**Finding the strain along the line at right angles to a shortest lattice vector under uniaxial stress that gives MoTe2 (single layer) the wanted mean nearest-neighbour distance**

We want to find the strain along the line at right angles to a shortest lattice vector under uniaxial stress at which MoTe2 (single layer) has a mean nearest-neighbour distance of 2.6999 Å, give or take 0.0006 Å. To find it, we run PBEsol in VASP 6.6.1. Runs exist for -1.6, -0.8, 0, +0.8 and +1.6 %. Those are the only settings we can pick from.

Starting at 0 %, the result is 2.7059 Å. The value so far is too high. We know that stretching a crystal usually moves its atoms apart, so the next setting should lie on the side that corrects this. That points to -0.8 %, which gives 2.7003 Å. Since this is within the tolerance of the target value, there is no need for another run.